**Volume per atom of Ge5Sn3 (P3m1) as a function of biaxial strain in the (0001) plane**

The aim is to establish the biaxial strain in the (0001) plane for which the volume per atom of Ge5Sn3 (P3m1) lies within 0.050 Å³ of 28.463 Å³. To this end, runs at several settings were made with PBE in CP2K 2026.2. The available settings are restricted to -1, -0.5, 0, +0.5 and +1 %, and no intermediate values can be computed.

A first calculation at 0 % yields 28.711 Å³.

The value obtained so far is too high. Since stretching a crystal usually gives it more volume, the next run is made at -0.5 %, which gives 28.477 Å³.

The target is reached at -0.5 %, with 28.477 Å³. A total of two runs was needed.